We want the density of HfC (rock salt) to equal 12.24 g/cm³, within 0.06 g/cm³. The setting we vary is the biaxial strain in the (110) plane. Each run is a PBE calculation in GPAW. Keep in mind that only a few settings are available. They are -3, -1.5, 0, +1.5 and +3 %.

Our starting point is +3 %. There the calculation gives 11.98 g/cm³.

The current value is too low. Here the physics helps, since stretching a crystal usually lowers its density. The next setting is therefore 0 %. It gives 12.53 g/cm³.

Draw a straight line through the last two runs. It reaches the target at about +1.6 %. The nearest available setting is +1.5 %, which gives 12.25 g/cm³.

This result is within the tolerance. No more runs are needed.